### Crystals that contain cobalt: search for a given density

We searched 13 crystals that contain cobalt for one with a density of 6.1 g/cm³ (within 0.2 g/cm³). Candidates were calculated one after another with SevenNet-0 in SevenNet 0.13.0.

The table below gives the known mean atomic mass of each candidate.

```
candidate  structure  mean atomic mass (u)
CoRu4Mo3          C2                 93.88
TaCo2Ag       P4/mmm                101.67
AlCoNi          P3m1                 48.20
AlCoRh          Pmmm                 62.94
BaMnCoAs2      I-4m2                 80.21
CoNiCuRh          Cm                 71.02
ZrCoP2        P4/nmm                 53.03
GaCo4Bi        P-6m2                 85.74
CoNiO2          R-3m                 37.41
Fe4CoNi3      I4/mmm                 57.30
CoNiW8Si2       P422                137.04
Co3N          P6_322                 47.70
Na3CoF6        Fm-3m                 24.19
```

We used a trend from earlier results for crystals that contain cobalt: those with a higher mean atomic mass mostly have a higher density. First calculated was GaCo4Bi, with a density of 10.4 g/cm³. The value was above the target. We moved to a lower mean atomic mass and took Co3N (47.70 u), which gave 8.1 g/cm³. This was too high, so a crystal with a lower mean atomic mass came next: Na3CoF6, whose mean atomic mass is 24.19 u. It gave 3.1 g/cm³. A straight line through the last two results put the target at a mean atomic mass of about 38.30 u. The nearest remaining candidate was CoNiO2 (37.41 u), which gave 6.2 g/cm³. So this was the crystal in question, found after four runs.